Using PBEsol in VASP, we calculate the formation energy of one candidate at a time, looking among 12 crystals of four elements for one that gives -2.656 eV/atom within 0.100 eV/atom.

From earlier calculations, we already know the volume per atom of each candidate. They are listed here.

```
candidate    structure  volume per atom (Å³)
CuBiTeO         P4/nmm                 19.04
Ta2WCN2           P3m1                 10.58
Ba2Mn2Bi2O    P6_3/mmc                 27.79
Li4ZnGaAg2         R3m                 14.80
Sr2TiTaO6         I4/m                 12.41
AlGa2InSb4       P-42m                 30.19
Al3AgPtRh         P4mm                 14.44
AgSbTeO           P3m1                 21.10
Al5InSb2As4       Pmm2                 25.74
LiZr2BiO6           R3                 13.06
Mg2ZrTiO6       P4/mmm                 12.26
SrCaMo2O6       P4/mmm                 12.17
```

Among crystals of four elements, earlier results show that the formation energy is mostly higher when the volume per atom is larger. This guides our choice of candidate.

1. First up is Sr2TiTaO6, for which we obtain -3.186 eV/atom.
2. Since the value falls short, we look for a larger volume per atom. Li4ZnGaAg2 has 14.80 Å³, and its result is -0.258 eV/atom.
3. If the volume per atom and the result were linked by a straight line, the target would sit at about 12.84 Å³. We choose LiZr2BiO6, whose volume per atom of 13.06 Å³ is closest, and get -2.701 eV/atom.

This lies within the tolerance, so the search ends with this crystal.